The search described here concerns the biaxial strain in the (001) plane at which the minimum direct gap of Ru2Ge3 (P-4c2) attains 0.891 eV, allowing a deviation of 0.010 eV. It relies on calculations with HSE06@PBE, run in GPAW 26.7.0. Prior to these calculations, the structures were relaxed with r2SCAN. Only the settings -0.75, 0, +0.75 and +1.5 % are accessible to calculation.

An initial calculation at 0 % yields 0.815 eV. This value is too low, and a single run does not indicate in which direction to proceed. A second run is therefore made at -0.75 %, giving 0.886 eV. The value falls within the accepted tolerance, which brings the search to an end after two runs.